Which of these 14 films with (10-10) faces has a surface energy of 0.797 J/m², within 0.090 J/m²? The surface energy is calculated for one candidate at a time with PBEsol in VASP. From earlier calculations, we already know the mean nearest-neighbour distance of every candidate. The table lists them.

```
candidate          crystal structure    film  mean nearest-neighbour distance (Å)
Zr2NbN3(10-10)                 P-3m1   8.3 Å                                2.117
MgAl2AgAu2(10-10)              P-3m1   3.9 Å                                2.587
AlIn2P3(10-10)                 P-3m1   6.5 Å                                2.531
LiBr(10-10)                 wurtzite  10.7 Å                                2.455
CoNi(10-10)                     R-3m   3.5 Å                                2.349
RhB(10-10)                 NiAs type  11.6 Å                                2.082
MnCrTe2(10-10)                 P-3m1  10.6 Å                                2.747
TiC(10-10)                  P6_3/mmc  12.4 Å                                2.043
ZrHf2CN2(10-10)                P-3m1   8.4 Å                                2.124
AuPt(10-10)                     R-3m   4.9 Å                                2.649
MnBi(10-10)                NiAs type  11.0 Å                                2.769
ZrSiC2(10-10)                 P6_3mc   8.5 Å                                1.922
Al5GaN6(10-10)                  P31m   9.4 Å                                1.849
Sc2InN3(10-10)                 P-3m1  11.1 Å                                2.122
```

The choice is guided by earlier results for films with (10-10) faces. There, crystals with a larger mean nearest-neighbour distance mostly had a lower surface energy. The search opens with Sc2InN3(10-10), whose surface energy is 2.914 J/m². The last result sits above the target. Next comes MnBi(10-10), with its larger mean nearest-neighbour distance of 2.769 Å, and it gives 0.843 J/m². This is the one. No further candidates are needed.